Setting the minimum direct gap of Al3GaO6 (R3) through the choice of shear strain between [11-20] and [1-100]

Calculations with HSE06@PBE in GPAW determine at which shear strain between [11-20] and [1-100] the minimum direct gap of Al3GaO6 (R3) reaches 6.696 eV within 0.005 eV. Prior to these calculations, the structures were relaxed with PBEsol. Runs exist for 0, +1.5, +3 and +4.5 % and for no other setting.

We start at 0 %, which gives 6.710 eV.

The first run used an extreme setting and gave a value above the target, so only settings on one side remain. The next is +3 %, which gives 6.651 eV.

The results at 0 % and +3 % bracket the target. A run at +1.5 %, between the two, gives 6.696 eV.

This meets the target within tolerance, which ends the search.